## Search over biaxial strain in the (001) plane for the target mean nearest-neighbour distance of PtGe (Pnma)

The goal is the biaxial strain in the (001) plane that brings the mean nearest-neighbour distance of PtGe (Pnma) to 2.5074 Å, with a tolerance of 0.0005 Å. The runs use MACE-MPA-0 in MACE. We can run calculations only at -3.6, -2.4, -1.2 and 0 %.

Starting at 0 %, the calculation gives 2.5099 Å. The current result is too high, and stretching a crystal usually moves its atoms apart. The next run therefore uses -1.2 % and yields 2.5073 Å. This value falls within the tolerance, and the search concludes. An interpolation between the runs places a value of exactly 2.5074 Å near -1.15 %.